# Screening crystals of space group I4/mmm that contain palladium for a target mean nearest-neighbour distance

To identify which of 11 crystals of space group I4/mmm that contain palladium has a mean nearest-neighbour distance of 2.890 Å, within 0.040 Å, candidates are calculated singly with PET-OMat-S in UPET 0.3.1. Known values of mean atomic mass for all candidates are given below.

```
candidate	mean atomic mass (u)
CePd2P2	83
SrPd2As2	90
Pd2BC2	50
Co5Pd3N2	64
BaPd2As2	100
InCuPd2	98
Au3Pd	174
CaPd2As2	81
Ni2PdSi6	44
ScPd7As2	94
Li2PdH4	18
```

Among crystals of space group I4/mmm that contain palladium, those with a higher mean atomic mass have mostly had a larger mean nearest-neighbour distance in earlier results, and the search uses this as a guide.

The first candidate is Li2PdH4, with a calculated mean nearest-neighbour distance of 1.809 Å.

The value lies below the target, so BaPd2As2, whose mean atomic mass is higher at 100 u, is calculated next. It gives 2.776 Å.

With the result too low, the search turns to a higher mean atomic mass. Au3Pd, with 174 u, gives 2.884 Å.

The target of 2.890 Å is met by Au3Pd, at 2.884 Å. The search took three runs.